This section searches 13 crystals that contain rubidium for one with a band gap of 1.3 eV to within 0.2 eV, calculating the band gap of each candidate in turn with PBEsol in SIESTA. Values of the formation energy from earlier calculations are given for each candidate in the table below.

```
candidate     structure  formation energy (eV/atom)
RbNaH2O2             Pm                       -1.38
RbAu5            P6/mmm                       -0.12
RbAuO2             Cmcm                       -0.83
CsRbLi4Br6         C2/m                       -1.88
Cs3RbI3Cl          R-3m                       -1.97
RbLuTe2            R-3m                       -1.37
RbAg3IBrCl2      P4/mmm                       -0.71
Rb4NiPtH4        P4/mmm                       -0.14
CsRbSnI6          F-43m                       -1.24
RbAlF4           P4/mbm                       -3.44
Rb4I3F            Pm-3m                       -1.91
RbGeCl3          P2_1/m                       -1.58
RbK2Ta3B2O12       Amm2                       -2.79
```

Trend for crystals that contain rubidium from earlier results: higher formation energy, mostly smaller band gap. The search follows this trend.

Run 1: CsRbSnI6, band gap 0.0 eV.

The result is too low. CsRbLi4Br6, with a lower formation energy of -1.88 eV/atom, follows and gives 4.4 eV.

By a linear estimate, the target corresponds to a formation energy of roughly -1.43 eV/atom. Of those left, RbNaH2O2, at -1.38 eV/atom, is the closest and yields 2.5 eV.

Since the result exceeds the target, the search turns to RbLuTe2, whose formation energy is higher, at -1.37 eV/atom. Its result is 1.2 eV.

This meets the target within the tolerance, and the search among the crystals ends here.